Which of 11 crystals that contain scandium has a volume per atom of 17.96 Å³, within 0.20 Å³? To answer this, the volume per atom is computed for each candidate in turn, with PBEsol in Quantum ESPRESSO 7.5. The mean atomic mass of each candidate is already known and is listed below.

```
candidate              mean atomic mass (u)
ScGaO3 (R32)                          32.54
ScNi2Sn (Heusler)                     70.26
CsRbNaScF6 (P4_2/mmc)                 40.03
ScGaCu2O4 (C2/m)                      38.22
ScB2C2 (P4/mbm)                       18.12
Sc3InN4 (R-3m)                        38.21
La2Y2ScAl3O12 (P-4)                   38.68
Sc2AlN3 (Immm)                        26.49
YScAl2N4 (P2/m)                       30.48
YSc2Al3N6 (Cm)                        28.65
ScAg2 (I4/mmm)                        86.90
```

Previous results for crystals that contain scandium show mean atomic mass and volume per atom rising together in most cases, those with a higher mean atomic mass having a larger volume per atom. This was used to direct the search.

The first candidate is Sc2AlN3, with a calculated volume per atom of 10.29 Å³. The value falls short of the target. The next candidate therefore has a higher mean atomic mass: ScNi2Sn, at 70.26 u, which gives 14.70 Å³. This result is too low, so a crystal with a higher mean atomic mass is taken next: ScAg2, with 86.90 u. It gives 18.01 Å³. This crystal is therefore the one sought.